### Determination of the pressure at which AlB2PN2 (P-6m2) attains a prescribed volume per atom

The aim is to find the pressure that brings the volume per atom of AlB2PN2 (P-6m2) to 12.11 Å³, within 0.06 Å³. This is done by a sequence of calculations with LDA in VASP 6.6.1. The settings open to calculation are restricted to 0, 1, 2 and 3 GPa.

The first run, at 1 GPa, gives 12.22 Å³. Because the current result is too high and pressure lowers the volume per atom, the search proceeds to 2 GPa. The value found there is 11.92 Å³. The search ends without a setting that satisfies the tolerance. The target of 12.11 Å³ is enclosed by the results for 1 GPa and 2 GPa, two neighbouring settings, and the smaller deviation is found at 1 GPa, where the value is 12.22 Å³. Linear interpolation places the target at about 1.4 GPa.